## Picking a crystal from crystals of two elements by its band gap

This page records a search among 11 crystals of two elements for a band gap of 1.914 eV (tolerance 0.300 eV). Calculations were done one by one with r2SCAN0 in VASP. Before these calculations, the structures had been relaxed with PBEsol. The table below lists the mean atomic mass of each candidate, which was already known.

| candidate | structure | mean atomic mass (u) |
|---|---|---|
| ZnF2 | P3_121 | 34 |
| SrF2 | fluorite | 42 |
| CdTe | wurtzite | 120 |
| PtN2 | Pa-3 | 74 |
| ZrSe2 | P4_2/nmc | 83 |
| CdS | rock salt | 72 |
| BaF2 | fluorite | 58 |
| ZnS | zinc blende | 49 |
| MgF2 | P3_121 | 21 |
| KBr | rock salt | 60 |
| ScN | P6_3/mmc | 29 |

For crystals of two elements, earlier results point to a pattern: a higher mean atomic mass usually comes with a smaller band gap. That is what I went by here.

First candidate: CdS, with 2.243 eV.

To bring the value down I chose ZrSe2, with a higher mean atomic mass (83 u). It gives 1.939 eV.

This crystal is the match, and the search is finished after two runs.